The goal is a degree of spin polarisation near the Fermi level of 82 %, with a tolerance of 2 %, among 9 crystals that contain carbon. We work through them one by one with r2SCAN calculations in GPAW 26.7.0. One thing to keep in mind: the structures were relaxed beforehand with a different method, PBE.

What we already know for every candidate is the mean atomic mass, listed here.

```
candidate            mean atomic mass (u)
Cr2CN (P-3m1)                       32.50
BaV2C2 (P4mm)                       52.65
AlFe3C (Pm-3m)                      41.31
Mn3ZnC (Pm-3m)                      48.44
Ga2Fe3Mo3C2 (P-4m2)                 61.89
CoBC (P-6m2)                        27.25
RuBC (P-6m2)                        41.30
Cr3Ga2Fe3C2 (P-4m2)                 48.70
Mn3SnC (Pm-3m)                      59.11
```

So for crystals that contain carbon, the earlier results suggest a rule: when the mean atomic mass is higher, the degree of spin polarisation near the Fermi level is mostly lower. We use that to pick candidates.

1. Let's begin with AlFe3C. Its degree of spin polarisation near the Fermi level is 46 %.
2. The value is below the target, so we move to CoBC, with its lower mean atomic mass of 27.25 u. It gives 82 %.

Since the result is within the tolerance of the target value, this is the crystal we wanted.